The aim is to find the biaxial strain in the (11-20) plane at which BP (wurtzite) has a band gap of 2.19 eV within 0.02 eV, using GFN1-xTB calculations in tblite 0.8.0. Runs are available only at 0, +0.8, +1.6 and +2.4 %.

Run 1 at 0 %: 2.57 eV. With the first run at an end of the range and its result too high, the remaining candidates lie on one side. +1.6 % is run next and gives 2.38 eV. Moving on in the same direction to +2.4 % gives 2.18 eV. This meets the target of 2.19 eV within the allowed deviation. No further runs are needed.